## Share of Te replaced by S required for a given density of ZrTe (WC type)

This search looks for the share of Te replaced by S that gives ZrTe (WC type) a density of 6.992 g/cm³, allowing 0.090 g/cm³. All runs are done in UPET with PET-MAD-S 1.6. The available settings are restricted to 0, 33.3, 66.7 and 100 %.

The first run, at 100 %, gives 5.653 g/cm³. Because the starting setting lies at the edge of the range and its result is too low, the remaining settings all lie on one side. Of these, 66.7 % is run next and yields 6.384 g/cm³. Fitting a straight line to the last two results puts the target near 39 %. The run is made at 33.3 %, the nearest available setting, and gives 6.984 g/cm³. That lies within the tolerance, so no further run is needed. Total: three runs.